# Volume per atom of Sn5Te3SeS (I4mm) as a function of biaxial strain in the (110) plane

At which biaxial strain in the (110) plane does the volume per atom of Sn5Te3SeS (I4mm) equal 32.534 Å³, within 0.090 Å³? The question is answered by PBE calculations in VASP 6.6.1. No settings other than 0, +1, +2 and +3 % are accessible to calculation.

Starting at 0 %, the calculation gives 30.789 Å³.

At this stage the result was too low. It is known that stretching a crystal usually gives it more volume. Accordingly, the search moved to +2 %, where the calculated value was 31.954 Å³.

Drawing a straight line through the two latest results gives about +3.0 % for the target. The run is made at +3 %, the nearest available setting, and yields 32.532 Å³.

This satisfies the tolerance. In total the search comprised three runs.